The target is a mean nearest-neighbour distance of 1.909 Å for Mg2VInO6 (Cc), within 0.001 Å, and the variable to adjust is the biaxial strain in the (001) plane. Each run was a calculation with PET-OMAD-S in UPET. In practice, runs were possible at the following settings and no others: 0, +1, +2 and +3 %.

At +3 %, the first calculation gives 1.913 Å. It is known that stretching a crystal usually moves its atoms apart. As the result up to this point was too high, this pointed towards +2 %, which gave 1.909 Å. This is within the tolerance, so the search ended here.